Tuning the transverse strain of HfTiPb2O6 (P4mm) by strain along [001] under uniaxial stress

Target: a transverse strain of 0.248 % for HfTiPb2O6 (P4mm), within 0.020 %. Variable: strain along [001] under uniaxial stress. Method: PBEsol in VASP. The calculations can be done at -1, -0.5, +0.5 and +1 % and at no other setting.

At +1 %, the first run gives -0.245 %. Because a crystal that is stretched in one direction usually shrinks across it and the current value is too low, the next setting to try is +0.5 %. This yields -0.125 %. The last two runs define a straight line. It hits the target near -1.05 %. The run at -1 %, the nearest setting, gives 0.250 %. The target was 0.248 %. This result is within the tolerance, so the search ends.